Which of 8 crystals that contain selenium has an effective hole mass of 0.28 mₑ, within 0.01 mₑ? The search answers this by calculating one candidate at a time with r2SCAN+SOC in the unnamed code. A prior relaxation with HSE06 provided the structures for these calculations.

Previous calculations provide the band gap of all candidates. The table below lists them.

```
candidate,structure,band gap (eV)
Mg2Zn3TeSe4,R3m,0.848
Mg2Zn2HgSe5,I-4m2,1.293
Zn3Hg2Se5,Imm2,0.511
ZnCd4Te4Se,I-4m2,0.844
GaCdSbSe,R3m,0.355
ZnInAsSe,R3m,0.472
Mg2Cd3Te3Se2,Cm,1.471
Cd4HgTe4Se,Imm2,0.411
```

Among crystals that contain selenium, a larger band gap mostly goes with a larger effective hole mass. The search uses this to pick candidates.

Mg2Zn3TeSe4 is calculated first. It gives 0.43 mₑ.

This result is too high. A crystal with a smaller band gap is therefore next. This is GaCdSbSe, with a band gap of 0.355 eV. It gives 0.07 mₑ.

The straight line through the last two results points to a band gap of about 0.643 eV. The next candidate is Zn3Hg2Se5, at 0.511 eV. Its value is 0.14 mₑ.

A linear estimate from the last two results gives a band gap of about 0.823 eV. The closest remaining candidate is ZnCd4Te4Se, with 0.844 eV. Its result is 0.17 mₑ.

This search found no crystal that meets the target of 0.28 mₑ. After four runs, the expected band gap lies between 0.844 eV and 0.848 eV. None of the candidates not yet tried has a value there. The closest result came from ZnCd4Te4Se, at 0.17 mₑ.